## Finding a target band gap among crystals that contain tin

The goal is a band gap of 3.543 eV, with a tolerance of 0.100 eV. We go through 12 crystals that contain tin one at a time and calculate the band gap with PBE in CP2K.

The following table gives the mean atomic mass of the candidates, known before the search.

| candidate | mean atomic mass (u) |
|---|---|
| GeSn (NiAs type) | 96 |
| Si2Sn3Pb3 (P3m1) | 129 |
| Zr2SnPbO6 (P4/mmm) | 60 |
| Hf3Sn3N8 (P-6) | 72 |
| CaTi2SnS6 (P4/mmm) | 45 |
| Ni3PtSi2Sn2 (Pm) | 83 |
| Si3SnO8 (Pmm2) | 28 |
| Ge2SnTe3 (Cm) | 108 |
| Ta2MnSnO8 (C2/m) | 55 |
| MgSnB2O6 (R-3) | 26 |
| Ba3Ti2SnO9 (P4/mmm) | 51 |
| Ba2SnS4 (Ama2) | 75 |

Earlier results for crystals that contain tin show that those with a higher mean atomic mass mostly have a smaller band gap. This guides the choice of the next candidate. The search begins with CaTi2SnS6. Its band gap comes out at 0.000 eV. The result lies below the target. We move to a lower mean atomic mass and take MgSnB2O6 (26 u), which yields 3.589 eV. This meets the target of 3.543 eV, and the search stops after two runs.